Looking for the right band gap among crystals of space group C2

There are 15 crystals of space group C2 to choose from, and the target is a band gap of 4.39 eV, within 0.20 eV. Each candidate gets its own r2SCAN calculation in VASP 6.6.1. The structures themselves come from an earlier relaxation with PBEsol. Known values of mean atomic mass for all candidates are collected below.

```
candidate     mean atomic mass (u)
LaYTaNbO8                    52.47
Al2Ga2SbAsP2                 56.51
RhRu                        101.99
ZrRuSi2Ge2                   65.62
Na3LiAl4O8                   19.49
GaSbTe2Se                   105.13
Si5Ge2C3                     32.17
Na2TaNbO6                    41.58
TaInAs                      123.56
ZrHfSi2Ge2                   78.52
KCrAs2O7                     32.08
HfNiSi2Ge2                   73.10
WSi3O8                       33.01
Y2NbSbO8                     43.37
AuAsP2O7                     40.53
```

Among crystals of space group C2, a higher mean atomic mass has mostly gone together with a smaller band gap in earlier results, and that pattern guides the search.

To begin, LaYTaNbO8 is calculated. Its band gap is 4.14 eV.

Below the target, then. Next in line is Na2TaNbO6, chosen for its lower mean atomic mass of 41.58 u, and it gives 4.39 eV.

That matches the target of 4.39 eV, so this crystal is the one sought.